# Matching a target minimum optical phonon frequency within a set of crystals of space group R3

Target: a minimum optical phonon frequency of 107.3 cm⁻¹, within 4.0 cm⁻¹, among 9 crystals of space group R3. Candidates are calculated one at a time with r2SCAN in VASP. The volume per atom of each candidate is known from earlier calculations:

| candidate | volume per atom (Å³) |
|---|---|
| Co3PtSi4 | 11.482 |
| Co3IrSi4 | 11.323 |
| Co3NiSi4 | 10.642 |
| Co3IrSi3Ge | 11.652 |
| Ag3SCl | 21.561 |
| Si7Ge | 18.446 |
| Si7Sn | 19.714 |
| Ag3SI | 23.583 |
| Ag3SBr | 22.363 |

Among crystals of space group R3, a larger volume per atom mostly goes with a lower minimum optical phonon frequency, according to earlier results. The search uses this. First candidate: Ag3SI. Its minimum optical phonon frequency is 34.4 cm⁻¹. Below target. Si7Ge, whose volume per atom is smaller at 18.446 Å³, gives 141.0 cm⁻¹. By a linear estimate from the last two results, the target lies at about 20.070 Å³ in volume per atom. Next is Si7Sn (19.714 Å³): 109.8 cm⁻¹. This crystal is the one sought. Search complete.